## Finding the thickness of a film with (001) faces at which InN (rock salt) reaches a target surface energy

To answer at which thickness of a film with (001) faces the surface energy of InN (rock salt) reaches 0.229 J/m² within 0.007 J/m², runs with SevenNet-0 in SevenNet are carried out. Only the settings 7, 11.6, 16.3 and 20.9 Å were available for the runs.

At 16.3 Å, the first run yields 0.249 J/m². One run does not reveal in which direction a lower value lies, so a second run is made at 11.6 Å. The result is 0.304 J/m². Since the last step moved away from the target, the search turns to 20.9 Å on the other side, giving 0.231 J/m². Since this result is close enough to the target of 0.229 J/m², the search ends.